Calculations with r2SCAN in the unnamed code serve to determine the thickness of a hydrogen-capped film with (11-20) faces at which SiGe3 (R3m) reaches a band gap of 1.27 eV, within 0.03 eV. LDA was used beforehand to relax the crystal structures. The accessible settings are limited to 5.9, 7.9, 9.8 and 11.8 Å, and no intermediate values can be run.

The first run, at 7.9 Å, gives 1.43 eV. This is too high, and one run does not show which way to go, so a second run is made at 9.8 Å. It gives 1.26 eV. This meets the target of 1.27 eV within the tolerance, and no further runs are needed after two runs.